### Finding the biaxial strain in the (11-20) plane that gives CdHgAsI (R3m) a chosen density

We asked at which biaxial strain in the (11-20) plane the density of CdHgAsI (R3m) reaches 6.33 g/cm³, to within 0.01 g/cm³, and answered this with PBEsol calculations in CP2K 2026.2. Runs could be performed only at 0, +0.75, +1.5 and +2.25 %.

A first run at 0 % gives 6.38 g/cm³. Our value is too high. We know that stretching a crystal usually lowers its density, so the next setting to try is +1.5 %, and it yields 6.27 g/cm³.

A straight line through the last two runs reaches the target at about +0.68 %. The nearest available setting is +0.75 %, which gives 6.33 g/cm³. This value is close enough to the target of 6.33 g/cm³, and no further runs are needed.